The share of As replaced by P at which InAs (zinc blende) reaches a chosen entropy at 298 K

The task is to find the share of As replaced by P at which the entropy at 298 K of InAs (zinc blende) reaches 35.84 J/(K·mol of atoms), within 0.40 J/(K·mol of atoms). We answer it with PET-OMAD-S calculations in UPET 0.3.1. Here the available settings are 0, 25, 50, 75 and 100 %, and results exist for no others.

The first run, at 100 %, gives 32.06 J/(K·mol of atoms). We started at one end of the available settings, and the value there is too low. Only the settings on the opposite side can help, so the next run uses 50 % and yields 35.62 J/(K·mol of atoms). The result agrees with 35.84 J/(K·mol of atoms) to within the tolerance, and no further runs are needed.